At which pressure does CuAgSn (I4mm) have a mean nearest-neighbour distance of 2.677 Å, within 0.004 Å? Calculations with r2SCAN in GPAW provide the answer. Runs exist for 0, 4, 8 and 16 GPa and for no other settings, so the question has to be answered on this grid.

We start at 8 GPa and obtain 2.720 Å. Our current result is too high. We know from physics that pressure usually brings the atoms closer together. This points to 16 GPa as the next setting, and the calculation gives 2.679 Å. At 16 GPa the result is 2.679 Å, which meets the target of 2.677 Å after two runs.